**Entropy at 298 K of CdTe (zinc blende) as a function of share of Cd replaced by Zn**

For CdTe (zinc blende), the share of Cd replaced by Zn is sought at which the entropy at 298 K equals 42.42 J/(K·mol of atoms), within 0.20 J/(K·mol of atoms). Calculations with PET-OMAD-S, carried out in UPET 0.3.1, provide the answer. The available settings are restricted to 25, 50, 75 and 100 %, and no intermediate values can be computed.

The first run, at 50 %, gives 43.87 J/(K·mol of atoms).
This is too high. Since a single run does not show in which direction to proceed, a second run is made at 100 %. It gives 40.79 J/(K·mol of atoms).
A straight line through the last two runs reaches the target at about 74 %. The nearest available setting is 75 %, which gives 42.34 J/(K·mol of atoms).
This value lies within the tolerance, so no further runs are needed.